The question here is at which biaxial strain in the (110) plane the volume per atom of ScSb (rock salt) reaches 25.504 Å³, within 0.030 Å³. Calculations with MACE-MPA-0 in MACE are used to answer it. Only the settings -1, -0.5, 0, +0.5 and +1 % can be used for the calculations.

We start at 0 %, which gives 25.563 Å³. So far the result is too high. It is known that stretching a crystal usually gives it more volume, and this points to −1 % as the next setting. That run gives 25.231 Å³. Because the target lies between the values found at −1 % and 0 %, the setting −0.5 % in between is tried. It gives 25.397 Å³. Between −0.5 % and 0 %, two adjacent settings, the result passes through 25.504 Å³, yet neither setting lands within the tolerance. The closest result is 25.563 Å³, from 0 %. A linear estimate places 25.504 Å³ at roughly −0.18 %.